We want to find the pressure at which the volume per atom of AlNiCu2 (F-43m) reaches 11.383 Å³, within 0.020 Å³. To answer this, we run calculations with PBEsol in the unnamed code. Only the settings 0, 1.5, 3 and 6 GPa are open to us for calculations.

The search starts at 1.5 GPa, where the result is 11.480 Å³. The current value is too high, and pressure lowers the volume per atom. The next setting is therefore 6 GPa. It returns 11.205 Å³. We fit a straight line to the last two runs and find the target at roughly 3.1 GPa. Running at 3 GPa, the nearest available setting, gives 11.384 Å³. The search stops here, with three runs in total, because this value matches 11.383 Å³ closely enough.

The following table summarises each run of this search in the order it takes place.

| pressure (GPa) | volume per atom (Å³) |
|---|---|
| 1.5 | 11.480 |
| 6 | 11.205 |
| 3 | 11.384 |